The aim here is to find the strain along [100] under uniaxial stress for which Fe2Co3Ni3 (Pmmm) has a uniaxial stress of 4.70 GPa, to within 0.40 GPa. Calculations were carried out with LAMMPS 22 Jul 2025 at the MEAM level. Runs are available at -2.4, -1.2, +1.2 and +2.4 % and at no other settings.

The first run, at -2.4 %, gives -4.32 GPa. Because more stretching needs more tensile stress, a result that is too low points towards -1.2 %. The calculation at that setting gives -2.20 GPa. The last two values, joined by a straight line, point to about +2.7 %. Since +2.4 % is the closest available setting, it was used next and gives 4.44 GPa. This meets the target within the tolerance, and the search is therefore complete.